To find where the bulk modulus of ZnS (zinc blende) comes to 130 GPa, within 2 GPa, we vary the pressure and calculate each setting with PBEsol in Quantum ESPRESSO 7.5. Only the settings 0, 3, 6, 9 and 12 GPa are available for calculation.

At 0 GPa, the calculation returns 80 GPa. The search starts at an extreme setting, and the value there is too low. That leaves only one direction to go. Setting 6 GPa comes next and yields 106 GPa. A straight line through the last two runs reaches the target at about 11.5 GPa. The nearest available setting is 12 GPa, and it gives 130 GPa. This result lies close enough to the target of 130 GPa, and the search ends after three runs.